**Finding a target density among crystals that contain rhodium**

The question was which of 11 crystals that contain rhodium had a density of 5.982 g/cm³, within 0.200 g/cm³. We calculated the density one candidate at a time, with MACE-MPA-0 in MACE 0.3.16. Each candidate came with a known mean atomic mass, shown below.

```
candidate            mean atomic mass (u)
AgRh3 (P4/mmm)                     104.15
PtRhPb4 (Cmme)                     187.80
RhRuO4 (P2_1/c)                     44.66
Al3Rh2 (P-3m1)                      57.35
Al6CoRh3Ru2 (Pmmm)                  60.97
Rh2P (antifluorite)                 78.93
PdRh7Mo (Imm2)                     102.53
Rh2O3 (R-3c)                        50.76
Fe4Co3Rh (P4/mmm)                   62.89
AlCuRh (Fmmm)                       64.48
Fe2CoRh (Cmcm)                      68.38
```

Among crystals that contain rhodium, a higher mean atomic mass had mostly gone with a higher density in earlier results. We used this to choose. PtRhPb4 was calculated first. The density was 13.175 g/cm³. The result was above the target. We chose Al3Rh2, whose mean atomic mass was lower at 57.35 u. It gave 6.056 g/cm³. The crystal matched the target. We stopped here.